### Locating a crystal with a specified minimum direct gap among crystals of space group Pm

This workflow searches 12 crystals of space group Pm for a minimum direct gap of 2.830 eV, accepting results within 0.100 eV. Each candidate is calculated in turn with r2SCAN in VASP 6.6.1.

For reference, the table below lists the volume per atom of every candidate, taken from earlier calculations.

```
candidate   volume per atom (Å³)
Zr2As3PS12                26.866
SiGe2                     21.786
AlIn2AsN4                 14.108
ScAl3Ga4N8                11.408
Sc2ZnSnN4                 14.021
Al2Ga2SbP3                22.294
Al3InPN3                  13.708
LaLuAl2O6                 12.092
Bi5Sb3Te12                36.470
AlInSbAs                  28.798
Sc2AlIn3N6                11.580
B2SbAs                    15.925
```

The search draws on a trend seen in earlier results for crystals of space group Pm, where a larger volume per atom mostly comes with a smaller minimum direct gap. The search starts with B2SbAs. Its minimum direct gap comes out at 0.944 eV. Too low. The next choice is ScAl3Ga4N8, whose volume per atom of 11.408 Å³ is smaller, and it yields 3.197 eV. A straight line through the last two results puts the target at a volume per atom of about 12.144 Å³. Of the remaining candidates, LaLuAl2O6 comes closest (12.092 Å³), and it gives 2.824 eV. This is the crystal the search was looking for, so it ends here.